## Search for the biaxial strain in the (10-10) plane that yields a target mean nearest-neighbour distance in ScZrInC (P-6m2)

For ScZrInC (P-6m2), the biaxial strain in the (10-10) plane yielding a mean nearest-neighbour distance of 2.508 Å to within 0.004 Å is sought. PET-MAD-S 1.6 calculations with UPET 0.3.1 are used for this purpose. Only the settings -3, -2, -1 and 0 % were accessible to the calculations.

A value of 2.519 Å results from the initial calculation at 0 %. The current value was too high. Given that stretching a crystal usually moves its atoms apart, a run at -1 % was carried out, and 2.501 Å was found. No setting meets the tolerance. The neighbouring settings -1 % and 0 % give results either side of the target of 2.508 Å, but neither lies close enough. The nearer is -1 %, with 2.501 Å, and a straight line between the two results reaches 2.508 Å at about -0.6 %.